**Looking through crystals of space group P-3m1 for a given density**

We're looking among 12 crystals of space group P-3m1 for one with a density of 6.2 g/cm³, give or take 0.2 g/cm³. Each candidate is calculated with PBE in VASP, one after the other.

The mean atomic mass of every candidate is known in advance, so here it is.

| candidate | mean atomic mass (u) |
|---|---|
| Be3Bi2 | 89.0 |
| VAl2N3 | 24.5 |
| GaSb2 | 104.4 |
| Li2NbO6 | 22.5 |
| MoH6 | 14.6 |
| PdPt2Se3 | 122.2 |
| ScGa2N3 | 37.7 |
| CrAl5N6 | 22.6 |
| Al6N | 25.1 |
| EuMg2Bi2 | 123.7 |
| Mn2Cl3 | 43.2 |
| PbF2 | 81.7 |

The choice is guided by earlier results for crystals of space group P-3m1, in which a higher mean atomic mass mostly came with a higher density. We start with Mn2Cl3, and its density comes out at 3.2 g/cm³. We're under the target, so the next candidate should have a higher mean atomic mass. Be3Bi2 has 89.0 u, and it comes out at 7.7 g/cm³. The linear estimate says a mean atomic mass of about 73.7 u. The best match left is PbF2, with 81.7 u, and it comes out at 5.9 g/cm³. So where does that leave us? Going by the results so far and the rule we used to steer the search, the crystal we want should have a mean atomic mass somewhere between 81.7 u and 89.0 u. None of the candidates we haven't tried yet falls in that window. The closest we got was PbF2, at 5.9 g/cm³, so after three runs this is where the search ends without a match.